You want to know which of 15 crystals that contain tin comes to a minimum direct gap of 1.690 eV, give or take 0.100 eV. I work through them one at a time with rVV10 in the unnamed plane-wave code. The mean nearest-neighbour distance of each candidate is known from earlier calculations and appears in the table below.

```
candidate   structure  mean nearest-neighbour distance (Å)
Sn3Se2S4        P-3m1                                2.667
Ge4SnTe4Se        R3m                                2.878
SnI2             R-3m                                3.234
Ge3SnI8          R-3m                                3.081
HfSnS4          P-3m1                                2.595
GeSnTeSe           Pm                                2.777
BaSrZrSnO6      F-43m                                2.259
Pt3SnSe4S4       P2/m                                2.524
SnO            P4/nmm                                2.267
Ge2Sn2Se3S         Pm                                2.644
ZnSnO2           P4mm                                2.091
SnS              Cmcm                                2.625
SrCaZrSnO6      F-43m                                2.228
SnS2           P6_3mc                                2.623
SnH9C3Br       P2_1/m                                1.282
```

I let earlier results for crystals that contain tin guide the choice. In those, the minimum direct gap is mostly smaller where the mean nearest-neighbour distance is larger.

1. I start with BaSrZrSnO6, which gives 3.903 eV.
2. The value is too high. Next is Ge3SnI8, with a larger mean nearest-neighbour distance of 3.081 Å, and it gives 1.678 eV.

It falls within the tolerance, so this crystal is the one, found after two runs.